Among 13 crystals that contain gallium, one with a band gap of 4.130 eV (tolerance 0.200 eV) is sought. Each candidate is calculated in turn at the rSCAN level in GPAW. The crystal structures had been relaxed with PBEsol before these calculations. The mean atomic mass of each candidate is already known and is listed below.

| candidate | structure | mean atomic mass (u) |
|---|---|---|
| GaAlP2 | Pmn2_1 | 39.7 |
| AlGa7Au4 | Amm2 | 108.6 |
| BaLi2Ga2 | I4/mmm | 58.1 |
| AlGaTlP3 | Imm2 | 65.7 |
| AlGa5P6 | Cm | 46.8 |
| GaAl3N4 | P-43m | 25.8 |
| NaGaSiGeO6 | C2 | 28.9 |
| Sc2GaInN4 | Pmm2 | 41.3 |
| AlGaAsN | P3m1 | 46.4 |
| ScAlGaIn3N6 | Cm | 47.5 |
| Ga3In3AsP5 | Cm | 65.3 |
| GaP | zinc blende | 50.3 |
| GaBSbN | P3m1 | 54.1 |

Earlier results show that band gaps of crystals that contain gallium mostly fall as their mean atomic masses rise. The choice of candidates follows this.

The search starts with AlGa7Au4, which gives 0.000 eV. Since the value is below the target, AlGa5P6 is chosen next for its lower mean atomic mass of 46.8 u. It yields 1.899 eV. The result falls short of the target. The next candidate has a lower mean atomic mass: GaAl3N4 (25.8 u), which gives 4.038 eV. This meets the target of 4.130 eV, so the search ends with this crystal after three runs.